This workflow searches 9 crystals of three elements for a band gap of 0.47 eV, accepting results within 0.09 eV. Each candidate is calculated in turn with GLLB-SC in GPAW. Structural relaxation was carried out separately, using rev-vdW-DF2, before the properties were calculated.

Below, the candidates are listed together with their mean atomic mass, which is known beforehand.

| candidate | structure | mean atomic mass (u) |
|---|---|---|
| WMoS4 | P-3m1 | 68.0 |
| B8AsN7 | Fmm2 | 16.2 |
| ZnPbO2 | P4mm | 76.1 |
| BSbN2 | P-3m1 | 40.1 |
| Mo2Te3S | P3m1 | 101.1 |
| W2SeS3 | P-3m1 | 90.5 |
| W2Te3Se | C2/m | 138.2 |
| W3MoTe8 | P-6m2 | 139.0 |
| WTeS | Pm | 114.5 |

For crystals of three elements, earlier calculations indicate that a smaller band gap mostly accompanies a higher mean atomic mass. The candidates are ranked accordingly.

First, WMoS4 is calculated, giving 1.37 eV. As the value exceeds the target, a crystal with a higher mean atomic mass is chosen next. This is Mo2Te3S, at 101.1 u, and the result is 0.42 eV. With 0.42 eV, Mo2Te3S is within tolerance of the target. In total, two runs were needed.